### Screening crystals that contain boron for a target volume per atom

Calculations with PET-MAD-S 1.6+D3(BJ) in UPET are made one candidate at a time to find which of 10 crystals that contain boron has a volume per atom of 19.0 Å³, within 0.4 Å³.

The candidates and their known mean atomic mass are as follows.

<table>
<tr><th>candidate</th><th>structure</th><th>mean atomic mass (u)</th></tr>
<tr><td>Al2BAsP2</td><td>P3m1</td><td>33.6</td></tr>
<tr><td>GaB2AsN2</td><td>Cm</td><td>32.4</td></tr>
<tr><td>BTe</td><td>P-3m1</td><td>69.2</td></tr>
<tr><td>AlInB2P4</td><td>Amm2</td><td>35.9</td></tr>
<tr><td>AlB5PN5</td><td>Cm</td><td>15.2</td></tr>
<tr><td>Ba3B2N4</td><td>P2_12_12_1</td><td>54.4</td></tr>
<tr><td>GaB5P2N4</td><td>Amm2</td><td>20.1</td></tr>
<tr><td>AlBAs2</td><td>P-4m2</td><td>46.9</td></tr>
<tr><td>AlBN2</td><td>R3m</td><td>16.5</td></tr>
<tr><td>B6Sb</td><td>R-3m</td><td>26.7</td></tr>
</table>

As a guide, earlier data on crystals that contain boron show that the volume per atom is mostly larger for those whose mean atomic mass is higher. The first candidate is GaB2AsN2, with a calculated volume per atom of 9.9 Å³. The result is too low. The next candidate, Ba3B2N4, has a higher mean atomic mass (54.4 u) and gives 19.1 Å³. The result agrees with the target of 19.0 Å³ within the tolerance. The search ends with this crystal.